### ZnSe (zinc blende): adjusting the biaxial strain in the (001) plane to reach a given in-plane stress

The task is to find the biaxial strain in the (001) plane at which ZnSe (zinc blende) has an in-plane stress of -0.7 GPa, to within 0.2 GPa, using calculations with PBE in VASP 6.6.1. You are limited to the settings -2, -1, +1 and +2 %, and no runs can be made at values in between.

Our first run is at -2 %, and it comes out at -1.6 GPa. Since the value is too low and more stretching needs more tensile stress, there is no need to test settings on the other side. The next run, at +1 %, produces 0.7 GPa. Fitting a straight line through the last two runs, we expect the target at about -0.8 %, so the next run is at -1 %, the nearest possible setting. It gives -0.8 GPa. This lies within the tolerance of the target, so the search ends here.